# Finding the biaxial strain in the (010) plane at which MgAl2S4 (Pnma) reaches a target band gap

At which biaxial strain in the (010) plane does the band gap of MgAl2S4 (Pnma) reach 2.84 eV, within 0.01 eV? We answer this with PBEsol calculations in VASP. Only a fixed set of settings can be used. These are 0, +0.75, +1.5 and +2.25 %.

The first run, at 0 %, gives 2.95 eV. We started at an extreme setting. The value there is too high. This leaves settings on one side only. Next comes +0.75 %, with a result of 2.91 eV. A straight line through the last two runs reaches the target at about +2.06 %. The nearest available setting is +2.25 %. It gives 2.77 eV. A linear estimate puts the target at about +1.50 %. We choose the nearest setting, +1.5 %. The run gives 2.84 eV. The value matches 2.84 eV within the tolerance, and no further run is needed.